We seek the biaxial strain in the (001) plane at which RbRu4O8 (I4/m) has a density of states near the Fermi level of 0.728 states/eV per atom, to within 0.008 states/eV per atom, and determine it with PBEsol calculations in VASP. Calculations are available only at the following settings: 0, +1.2, +2.4 and +3.6 %.

The first run, at 0 %, gives 0.639 states/eV per atom. Because the opening run used a setting at the end of the range and fell short, every remaining candidate lies on a single side of it. We take +1.2 % next and obtain 0.671 states/eV per atom. A straight line through the last two points meets the target at about +3.3 %. The nearest available setting, +3.6 %, yields 0.751 states/eV per atom. By a linear estimate from the two latest runs the target lies at about +2.9 %, so the next run is made at +2.4 %, the nearest setting available. It gives 0.709 states/eV per atom. Here the search finds no suitable setting. The target of 0.728 states/eV per atom falls between the results for +2.4 % and +3.6 %, yet both miss it by more than the tolerance. The best available choice is +2.4 %, with 0.709 states/eV per atom. Linear interpolation between the two results suggests the target would be met at about +2.9 %.